We seek the biaxial strain in the (0001) plane that brings the strain normal to the plane of MgPb2Se3 (P-3m1) to 2.0 %, within 0.2 %, using PET-OMat-S calculations in UPET. Only the settings -2.4, -1.2, +1.2 and +2.4 % are available for calculation.

Starting at +2.4 %: -2.2 %. The value so far is too low. Since a crystal that is stretched in a plane usually gets thinner across it, the next setting is -1.2 %, on the side this indicates. It gives 1.0 %.

Estimate (straight line, last two runs): -2.3 %. Available setting closest to it: -2.4 %, with 2.1 %. This is within the tolerance, and the search ends.

Each run described above appears below, listed in the order it was made.

```
strain (%)  normal strain (%)
2.4                      -2.2
-1.2                      1.0
-2.4                      2.1
```